This search looks for the share of Si replaced by Ge at which the bulk modulus of Ni2PdPtSi4 (Pm) hits 143.3 GPa to within 1.0 GPa, using PET-OMat-S as implemented in UPET 0.3.1. Runs are possible only at 25, 50, 75 and 100 %.

Our first setting is 25 %. It gives 151.7 GPa. Because the first run already used an extreme setting and its value was too high, the search can only move in one direction. We tried 75 % next, which gives 136.3 GPa. A linear estimate from the last two runs points to about 52 %. We run at the closest available setting, 50 %, and get 142.9 GPa. That is within the tolerance, so the search ends here.

All runs from the steps above are gathered here in order of execution.

```
share replaced (%)  bulk modulus (GPa)
25                               151.7
75                               136.3
50                               142.9
```